This search targets a longitudinal speed of sound of 6.44 km/s (within 0.10 km/s) among 11 crystals of space group P4/mmm. I calculate candidates one by one with MACE-MPA-0 in MACE 0.3.16. The table gives the mean nearest-neighbour distance of every candidate, as obtained in earlier calculations.

| candidate | mean nearest-neighbour distance (Å) |
|---|---|
| Rb2KAuO | 2.929 |
| TiTaIr2 | 2.703 |
| SrAl2SnO6 | 2.034 |
| InAgO | 2.308 |
| KYNb2O6 | 2.179 |
| HfAlCo2 | 2.587 |
| TaNbMo6 | 2.767 |
| Co2RhW | 2.613 |
| Cd2SO | 2.558 |
| Al2CoCu | 2.492 |
| HfWO4 | 2.189 |

Among crystals of space group P4/mmm, a larger mean nearest-neighbour distance has mostly gone with a lower longitudinal speed of sound in earlier results, and I rely on this to choose among the candidates.

The first candidate is TiTaIr2, for which I obtain 4.87 km/s. The result falls short of the target. I therefore choose InAgO, whose mean nearest-neighbour distance is smaller at 2.308 Å, and obtain 3.46 km/s. The result for InAgO moved away from the target, against the rule of thumb, so the mean nearest-neighbour distance is not all that matters. With the result below the target, I move to SrAl2SnO6, whose mean nearest-neighbour distance of 2.034 Å is smaller. The calculation gives 6.54 km/s. The value agrees with 6.44 km/s within the tolerance, so this crystal is the answer to the search.